This section records a search for the pressure at which the minimum direct gap of GeF4 (I-43m) equals 5.23 eV to within 0.05 eV. All runs used PBE in the unnamed code. Calculations are possible at 0, 0.3, 0.7, 1.5, 3, 7.5 and 10 GPa only, and at no other setting.

At 0 GPa, the first run gives 6.08 eV. The first run was at an extreme setting and gave a value that was too high. Only settings on one side of it remain, so I continued with 0.3 GPa, which gives 5.97 eV.

Drawing a straight line through the last two points puts the target at about 2.32 GPa. At 3 GPa, the closest available setting, the result is 5.58 eV. A straight line through the last two runs reaches the target at about 5.42 GPa. The nearest setting available is 7.5 GPa, which gives 5.23 eV. The result meets the target of 5.23 eV within the tolerance, so the search ends after four runs.